At which biaxial strain in the (0001) plane does the minimum direct gap of ZrSiC2 (P6_3mc) reach 0.941 eV, give or take 0.009 eV? Calculations with LDA in Elk can answer that. These calculations start from structures that had already been relaxed with another method, PBEsol. Results can be obtained for 0, +1, +2 and +3 % and nothing in between.

The first run, at 0 %, gives 0.831 eV.
The opening run sat at one end of the range of settings, and its value was too low. With only one direction left to explore, we move to +2 %, which produces 0.915 eV.
A linear estimate from the last two runs points to about +2.6 %. The nearest setting we can use is +3 %, and it gives 0.959 eV.
No setting hits the target. The target of 0.941 eV lies between the results for +2 % and +3 %, two neighbouring settings, yet neither comes within the tolerance. The closest is +3 %, at 0.959 eV. A straight line between the two results would reach the target at about +2.6 %.